The goal here is to find, among 12 crystals of space group C2, a crystal with an effective hole mass of 0.79 mₑ, within 0.10 mₑ. Each candidate is calculated separately with r2SCAN in VASP. The crystal structures were relaxed beforehand with PBEsol, a different method from the one used for these calculations. For each candidate we already have the band gap from previous calculations:

\begin{tabular}{lr}
\hline
candidate & band gap (eV) \\
\hline
Cd2Si2Sb3P & 0.8 \\
Zr2HfTiS6O2 & 0.9 \\
PtSn3Se2S6 & 1.1 \\
ScInCu2W4O16 & 0.9 \\
Na3LiAl4O8 & 4.6 \\
BaTi2O5 & 2.5 \\
LiZnPTe2Se2 & 1.1 \\
Zr2HfTiS4O4 & 0.8 \\
YInSi2O7 & 4.3 \\
Si2CO6 & 7.1 \\
LiV2BiO7 & 2.6 \\
LiAl4Ag3O8 & 1.7 \\
\hline
\end{tabular}

We can narrow the search with a trend seen in earlier results for crystals of space group C2: those with a larger band gap mostly also have a larger effective hole mass. We begin with Na3LiAl4O8. Its effective hole mass comes out as 2.53 mₑ. Too high. The next choice is LiAl4Ag3O8, with a smaller band gap of 1.7 eV, and it yields 4.31 mₑ. The result for LiAl4Ag3O8 moved away from the target, against the rule of thumb. So the band gap is not all that counts. The search goes on. Since the result is above the target, we look for a smaller band gap. Cd2Si2Sb3P, at 0.8 eV, gives 0.14 mₑ. Too low. The next choice is PtSn3Se2S6, with a larger band gap of 1.1 eV, and it yields 0.98 mₑ. That is too high. Moving to a smaller band gap, we take Zr2HfTiS6O2, whose band gap is 0.9 eV. Its result is 0.75 mₑ. That is close enough to 0.79 mₑ, and the search among the crystals is complete.